### Finding the share of Si replaced by C that gives Si3GeSn2N8 (Pm) the band gap we want

Suppose we want the band gap of Si3GeSn2N8 (Pm) to be 1.063 eV, give or take 0.040 eV. What share of Si replaced by C is needed? Calculations with PBE, using VASP 6.6.1, will tell us. Each calculation has to use one of the settings listed here: 0, 33.3, 66.7 and 100 %.

We begin at 66.7 %, which gives 0.956 eV.
That is too low, and a single run cannot tell us which way to go, so we make a second run at 0 %. It gives 1.796 eV.
Since the target falls between the values at 0 % and 66.7 %, the next run is at 33.3 %, in between. This gives 1.046 eV.
That falls within the tolerance, and the search is complete.